Screening of crystals that contain hafnium by mean nearest-neighbour distance

Which of 8 crystals that contain hafnium has a mean nearest-neighbour distance of 2.614 Å, within 0.010 Å? The mean nearest-neighbour distance is calculated with revTPSS in VASP, one candidate at a time.

Each candidate's mean atomic mass is known beforehand and is given here.

\begin{tabular}{lrr}
\hline
candidate & structure & mean atomic mass (u) \\
\hline
HfWSiC & R3m & 100.6 \\
HfWC2 & Pmm2 & 96.6 \\
KScHf2O6 & Amm2 & 53.7 \\
Sr3Zr2HfO9 & P4/mmm & 51.2 \\
HfPtSi & half-Heusler & 133.9 \\
HfMoN2 & P4/mmm & 75.6 \\
ZrHfTi2O8 & I-4 & 41.1 \\
HfSiO4 & R-3m & 45.1 \\
\hline
\end{tabular}

Among crystals that contain hafnium, a higher mean atomic mass has mostly gone with a larger mean nearest-neighbour distance in earlier results, and the search uses this as a guide.

The first candidate is HfMoN2, with a mean nearest-neighbour distance of 2.207 Å. Being below the target, this calls for a higher mean atomic mass. HfPtSi, at 133.9 u, gives 2.615 Å. This crystal satisfies the tolerance and is the one looked for, and the search concludes after two runs.